The question is which biaxial strain in the (10-10) plane gives ScInN2 (R-3m) a strain normal to the plane of -0.68 %, with a tolerance of 0.10 %. PBEsol calculations in VASP 6.6.1 settle it. Runs are restricted to -2.4, -1.2, +1.2 and +2.4 %, and the search is confined to these settings.

First, -1.2 %: the run gives 0.72 %. It is known that a crystal that is stretched in a plane usually gets thinner across it. Because the current value is too high, the next run used +1.2 % and obtained -0.70 %. Since the result is within the tolerance, the search ends. Exactly -0.68 % would fall near +1.17 %, interpolated from the runs.